### Formation energy search among crystals that contain tantalum

Task: find which of 14 crystals that contain tantalum has a formation energy of -0.568 eV/atom, within 0.100 eV/atom. Formation energy calculated one candidate at a time with r2SCAN in VASP. Mean nearest-neighbour distance for each candidate, from earlier calculations:

| candidate | structure | mean nearest-neighbour distance (Å) |
|---|---|---|
| TaS4 | P4/mcc | 2.248 |
| NaLiTa2O6 | Cmmm | 2.069 |
| LuYTaNbO8 | P2 | 1.970 |
| TiTaNb2Ru8 | R3m | 2.673 |
| Ti2TaNbCu2Ru2 | Pmm2 | 2.646 |
| TaWSi4 | Cmme | 2.633 |
| LuTaO4 | C2/m | 1.964 |
| Hf2TaC3 | C2/m | 2.266 |
| TaMoN2 | Pmma | 2.186 |
| KLiTa2O6 | Cmmm | 2.121 |
| TaWSiGe | Pmm2 | 2.563 |
| TaNb3W4 | Cmmm | 2.751 |
| Ta2Nb2VC5 | R3m | 2.193 |
| Ta3Nb | Cmmm | 2.861 |

Previous results for crystals that contain tantalum: larger mean nearest-neighbour distance, mostly higher formation energy. Used to order the candidates. Run 1, TaNb3W4: formation energy -0.035 eV/atom. Above target, so smaller mean nearest-neighbour distance next: TaWSi4, mean nearest-neighbour distance 2.633 Å, gives -0.336 eV/atom. Linear estimate puts the mean nearest-neighbour distance at about 2.542 Å, so TaWSiGe (2.563 Å) is next. It gives -0.021 eV/atom. Against the heuristic: TaWSiGe is further from the target. Mean nearest-neighbour distance is not all that counts. Continuing. Since the value is too high, we try TaS4. Its mean nearest-neighbour distance of 2.248 Å is smaller. The result is -0.634 eV/atom. TaS4 reaches -0.634 eV/atom, which meets the target. Four runs in total.